The task was to find, among 10 crystals of space group Imma, one whose Young's modulus was 188.4 GPa within 7.0 GPa. Candidates were calculated one at a time with SevenNet-0 in SevenNet.

The table below lists the mean nearest-neighbour distance of each candidate from earlier calculations.

\begin{tabular}{lr}
\hline
candidate & mean nearest-neighbour distance (Å) \\
\hline
ScAlO3 & 1.9343 \\
TiMnCo & 2.4465 \\
YAlO3 & 1.9780 \\
HfMnW & 2.6998 \\
HfNiMo & 2.7019 \\
TaNbC2 & 2.2407 \\
LaAlO3 & 2.0300 \\
BaPdS2 & 2.6199 \\
Ba2ZrHfSO5 & 2.2987 \\
TiSnS4 & 2.4731 \\
\hline
\end{tabular}

The choice was guided by earlier results for crystals of space group Imma: a larger mean nearest-neighbour distance mostly went with a lower Young's modulus.

We started with TaNbC2, which gave 349.2 GPa.

This was too high, so the next candidate had a larger mean nearest-neighbour distance: HfNiMo, at 2.7019 Å. It gave 110.1 GPa.

Following a straight line through the last two points to a mean nearest-neighbour distance of about 2.5509 Å, we chose BaPdS2 (2.6199 Å). The result was 49.0 GPa.

The step to BaPdS2 led away from the target, against expectation, so the mean nearest-neighbour distance did not tell the whole story. The search continued. Since the result was too low, we chose TiMnCo, with a smaller mean nearest-neighbour distance of 2.4465 Å. It gave 126.5 GPa.

From a straight line through the two latest results, the target lay near a mean nearest-neighbour distance of 2.3080 Å. We took Ba2ZrHfSO5, at 2.2987 Å, and obtained 186.7 GPa.

That matched the target of 188.4 GPa, so the search stopped after five runs.